**Identifying a crystal with the target density among crystals of two elements**

Among 13 crystals of two elements, we look for one with a density of 6.3 g/cm³ within 0.2 g/cm³, calculating candidates one at a time with rigid-ion Morse in LAMMPS 22 Jul 2025. For all candidates, the mean atomic mass is known beforehand and listed below.

| candidate | structure | mean atomic mass (u) |
|---|---|---|
| SiO2 | P4_2/mnm | 20 |
| TiO2 | Fd-3m | 27 |
| TiO2 | rutile | 27 |
| ZrO2 | fluorite | 41 |
| SnO2 | P4_2/mnm | 50 |
| Al2O3 | R3m | 20 |
| TiO2 | Pa-3 | 27 |
| GeO2 | P4_2/mnm | 35 |
| SnO2 | Pbcn | 50 |
| SiO2 | Fd-3m | 20 |
| MgO | wurtzite | 20 |
| TiO2 | C222_1 | 27 |
| MgO | rock salt | 20 |

For crystals of two elements, earlier results indicate that the density is mostly higher where the mean atomic mass is higher. This guides the choice.

1. The search begins with MgO (rock salt), with a density of 3.5 g/cm³.
2. A higher mean atomic mass should raise the result, so ZrO2 (41 u) is calculated next, giving 6.2 g/cm³.

This is the crystal sought, and the search ends.